Which of 11 crystals of space group P-43m comes to an elastic constant C11 of 210.1 GPa, give or take 5.0 GPa? To find out, MACE-MPA-0 calculations in MACE are run for one candidate at a time. Earlier calculations have already provided the mean nearest-neighbour distance of every candidate, summarised in the table that follows.

| candidate | mean nearest-neighbour distance (Å) |
|---|---|
| W4GeC3 | 2.12 |
| Al4PN3 | 1.99 |
| GeSn4C3 | 2.29 |
| In4SbP3 | 2.64 |
| Na3LiCl4 | 2.55 |
| Na3LiI4 | 2.94 |
| Mg3Ni3P4 | 2.36 |
| Cu3SbS4 | 2.33 |
| Zr3TiSe8 | 2.61 |
| Zn3Sb2P4 | 2.58 |
| Al4SbAs3 | 2.51 |

Earlier results for crystals of space group P-43m show that those with a larger mean nearest-neighbour distance mostly have a lower elastic constant C11, and this guides the choice of candidates.

Starting with GeSn4C3, the calculation gives 134.7 GPa. To bring the result up, a crystal with a smaller mean nearest-neighbour distance is needed, and Al4PN3, with a mean nearest-neighbour distance of 1.99 Å, gives 207.6 GPa. This result lies within the tolerance, and the crystal is the one sought.